How the biaxial strain in the (001) plane is chosen to give Cs2BrCl (P4/mmm) a wanted minimum direct gap

A value of the biaxial strain in the (001) plane is looked for at which the minimum direct gap of Cs2BrCl (P4/mmm) lies within 0.01 eV of 4.56 eV. The calculations are done in VASP with PBE+D3(BJ). Runs are restricted to a fixed set of settings, namely 0, +1.2, +2.4 and +3.6 %.

A value of 4.66 eV is found in the first run, which is made at 0 %.

The first run was made at an end of the range, and the value obtained was too high. Only the settings on one side therefore remain, so +2.4 % is tried next. It gives 4.56 eV. The required accuracy has been reached, and the search is finished with two runs.